At what pressure is the density of CaCrO4 (I4_1/amd) 3.183 g/cm³, to within 0.020 g/cm³? We find out with PBEsol calculations in VASP 6.6.1. Runs are possible only at 0, 2.5, 5 and 10 GPa.

A run at 2.5 GPa opens the search with 3.288 g/cm³. With the value too high, the search turns to 0 GPa, because pressure raises the density. The run gives 3.191 g/cm³. That is within the tolerance. The search ends after two runs.